# Search over biaxial strain in the (001) plane for a chosen volume per atom of Be3CdO4 (Pm)

This entry records a search over biaxial strain in the (001) plane for Be3CdO4 (Pm). The target is a volume per atom of 10.08 Å³, within 0.03 Å³, and each run is a CHGNet 0.3.0 calculation in the chgnet package. The available runs cover -1.5, 0, +1.5 and +3 % and nothing in between.

The first run, at 0 %, gives 9.75 Å³. With the value too low, I used what is known from physics: stretching a crystal usually gives it more volume. That pointed me to +1.5 %, and the run gave 9.91 Å³. From a straight line through the last two runs I expect the target near +3.1 %, so I go to +3 %, the closest available. The result is 10.09 Å³. That is within the tolerance, so I ended the search here after three runs.